Which share of Ge replaced by C brings the density of Si3Ge3N8 (Pm) to 4.196 g/cm³, within 0.050 g/cm³? Calculations with LDA in CP2K 2026.2 can answer this. The available settings are limited to 0, 33.3, 66.7 and 100 %, so the answer has to be taken from among these.

At 100 %, the calculation gives 3.411 g/cm³.

With the first run at the end of the available range giving a value that is too low, all remaining settings lie on one side of it. Of these, 66.7 % is tried next and gives 3.854 g/cm³.

A straight line through the last two runs reaches the target at about 41 %. The nearest available setting is 33.3 %, which gave 4.181 g/cm³.

This lies within the tolerance, so the search ends here.